**How the share of Te replaced by Se can bring HgTe (zinc blende) to a wanted density**

This part of the report searches for the share of Te replaced by Se that gives HgTe (zinc blende) a density of 8.032 g/cm³, within 0.010 g/cm³, based on calculations with LDA in CP2K 2026.2. Only the settings 0, 25, 50, 75 and 100 % were available for the runs.

The first run, at 50 %, gives 8.145 g/cm³. This is too high, and one run alone does not show which way to go, so a second run was made at 100 %, which gives 8.247 g/cm³. The previous step went the wrong way, and so the next run at 25 %, on the other side, gives 8.088 g/cm³. The last step went in the right direction but not far enough, so the next run was made further on at 0 %, which gives 8.027 g/cm³. This value is sufficiently close to the target, and so no further runs were needed.